The question is which of 10 crystals of space group P3m1 has an elastic constant C12 of 94.43 GPa within 4.00 GPa. To answer it, we calculate the elastic constant C12 with r2SCAN in the unnamed code, taking the candidates one by one.

The following table summarises the mean nearest-neighbour distance for all candidates, as obtained in earlier calculations.

| candidate | mean nearest-neighbour distance (Å) |
|---|---|
| Al6Sb3As2P | 2.5123 |
| GaIn2As3 | 2.5470 |
| Pb6TeSe5 | 3.0346 |
| SiPbC2 | 1.9742 |
| Cu2RhIr | 2.5775 |
| Hf2VCN2 | 2.1724 |
| Mg3Te2Se | 2.6835 |
| CdHg2Te2Se | 2.7602 |
| Al2AsP | 2.4002 |
| Al3SbAs2 | 2.4920 |

Among crystals of space group P3m1, a larger mean nearest-neighbour distance has mostly gone together with a lower elastic constant C12 in earlier results. We use this trend to decide which candidate to try next.

1. The search opens with Mg3Te2Se, whose calculated elastic constant C12 is 29.98 GPa.
2. To raise the result, a candidate with a smaller mean nearest-neighbour distance is selected: Hf2VCN2 (2.1724 Å), giving 123.90 GPa.
3. If we draw a straight line through the last two results, the target falls at a mean nearest-neighbour distance of roughly 2.3328 Å. The closest remaining candidate is Al2AsP, at 2.4002 Å, which yields 55.91 GPa.

So the search comes to an end without finding the crystal. If the guiding rule holds, its mean nearest-neighbour distance ought to lie between 2.1724 Å and 2.4002 Å, and the results gathered so far agree with that, but no candidate we have not yet tried has a mean nearest-neighbour distance in this range. The closest value we obtained was 123.90 GPa, for Hf2VCN2.